The mean nearest-neighbour distance of ZnO (wurtzite) was to be brought to 1.9482 Å, within 0.0020 Å, by choice of the pressure. The runs used PBEsol in VASP. No runs were possible between or beyond the listed settings, which were 0, 2, 4, 6 and 8 GPa.

The run at 0 GPa came first and gave 1.9732 Å. The value so far was too high. Since pressure usually brings the atoms closer together, the next run used 4 GPa, which gave 1.9564 Å.

From the last two runs, a linear estimate pointed to about 6.0 GPa. At 6 GPa, the nearest setting available, the result was 1.9486 Å. With this the target was reached within the tolerance. The search took three runs in total.